Using UPET 0.3.1 with PET-MAD-S 1.6, I went through 9 crystals that contain aluminium one at a time to find one with a maximum zone-centre phonon frequency without LO shift of 326.04 cm⁻¹, within 10.00 cm⁻¹. Earlier calculations give the mean nearest-neighbour distance of every candidate, listed below.

```json
[
  {"candidate": "Al3BSb4 (Amm2)", "mean nearest-neighbour distance (Å)": 2.4945},
  {"candidate": "Al2Ga3InSb6 (Cm)", "mean nearest-neighbour distance (Å)": 2.6725},
  {"candidate": "Y2Al3BN6 (Cm)", "mean nearest-neighbour distance (Å)": 1.8306},
  {"candidate": "Al7AsP6 (R3m)", "mean nearest-neighbour distance (Å)": 2.3752},
  {"candidate": "Sc5AlN6 (P31m)", "mean nearest-neighbour distance (Å)": 2.0495},
  {"candidate": "AlCuAg (Imma)", "mean nearest-neighbour distance (Å)": 2.6018},
  {"candidate": "Al2PtRh (P4/mmm)", "mean nearest-neighbour distance (Å)": 2.6132},
  {"candidate": "Al2Ni (CdI2 type)", "mean nearest-neighbour distance (Å)": 2.4531},
  {"candidate": "AlB4Sb5 (R3m)", "mean nearest-neighbour distance (Å)": 2.3059}
]
```

For crystals that contain aluminium, previous results show the maximum zone-centre phonon frequency without LO shift is mostly lower where the mean nearest-neighbour distance is larger. We use this to pick the next candidate. Candidate 1 is AlB4Sb5, with a maximum zone-centre phonon frequency without LO shift of 589.28 cm⁻¹. The result is above the target, so the next candidate should have a larger mean nearest-neighbour distance. AlCuAg has 2.6018 Å and comes out at 325.08 cm⁻¹. This crystal fits the target of 326.04 cm⁻¹. The search ends here.